Using PBEsol in Quantum ESPRESSO 7.5, we calculate the density of ScGaInN3 (P3m1) at several settings of the biaxial strain in the (0001) plane, looking for the one that gives 6.62 g/cm³ within 0.01 g/cm³. Runs are available at 0, +0.75, +1.5 and +2.25 % and at no other settings.

A first calculation at 0 % yields 6.82 g/cm³. A value that is too high can be corrected with some basic physics: stretching a crystal usually lowers its density. So we move to +1.5 %. This gives 6.67 g/cm³. A linear estimate from the last two runs points to about +2.00 %. The nearest setting available is +2.25 %, and there the result is 6.60 g/cm³. None of the available settings gives a result within the tolerance. The target of 6.62 g/cm³ falls between the results for +1.5 % and +2.25 %, which are neighbours. The closest is +2.25 %, with 6.60 g/cm³. Linear interpolation between the two results suggests the target would be met at about +2.04 %.

The runs described so far are summarised below, in the order in which they were done.

| strain (%) | density (g/cm³) |
|---|---|
| 0 | 6.82 |
| 1.5 | 6.67 |
| 2.25 | 6.60 |